Which of the crystals of space group Amm2 has the wanted band gap

I search 8 crystals of space group Amm2 for a band gap of 3.06 eV, within 0.05 eV. Each candidate gets its own r2SCAN calculation in VASP. We already have the formation energy for every candidate from earlier calculations. They are:

| candidate | formation energy (eV/atom) |
|---|---|
| Si3Ge2SnC2 | 0.41 |
| Zn2CdHg5Se4S4 | -0.44 |
| SnP2H5CI3 | -0.02 |
| SrCa3Zn2As4 | -1.00 |
| Nb2Mo2Si5Ge3 | -0.31 |
| Sr3ZrHfTiO9 | -3.60 |
| ScInN2 | -1.04 |
| B4AsP3 | -0.38 |

Earlier results for crystals of space group Amm2 show that those with a higher formation energy mostly have a smaller band gap, and I use that to guide the choice. For Nb2Mo2Si5Ge3, the first candidate, the band gap comes out at 0.00 eV. Too low, so I move to a lower formation energy. Sr3ZrHfTiO9 has -3.60 eV/atom and comes out at 3.04 eV. It falls within the tolerance, so this crystal is the one, found after two runs.